### Matching a set band gap within crystals that contain tin

We look among 14 crystals that contain tin for one whose band gap is 1.122 eV, to within 0.100 eV. Each candidate is calculated separately with HSE06@PBE in GPAW 26.7.0. Before these calculations, the structures had been relaxed with r2SCAN.

Each candidate with its mean atomic mass, which we already have:

```
candidate    structure  mean atomic mass (u)
ZrHfSn2O6         P4mm                  60.3
CsSnI2Br          Pmmm                 117.1
GeSn2N4         P2_1/m                  52.3
ZrGeSn2O8         Cmm2                  44.1
ZnCdSnO3          Pmm2                  57.4
SrSn2PbO6        P-6m2                  62.8
Ge4SnTe5            Cm                 104.7
Sn2SO3            R-3m                  52.9
Rb2SnCl6         Fm-3m                  55.8
SiGe2Sn3O12         P2                  40.1
CsSnBrCl2       P4/mmm                  80.5
Si5SnN8             Pm                  26.5
GeSnO4           P-6m2                  42.6
Si8Ge3Sn            C2                  46.8
```

Earlier results for crystals that contain tin show that those with a higher mean atomic mass mostly have a smaller band gap. That guides the choice here.

The first crystal calculated is ZrHfSn2O6. Result: 2.195 eV. Too high. So next a crystal with a higher mean atomic mass: CsSnBrCl2, whose mean atomic mass is 80.5 u. It gives 1.058 eV. So this is the crystal we were looking for.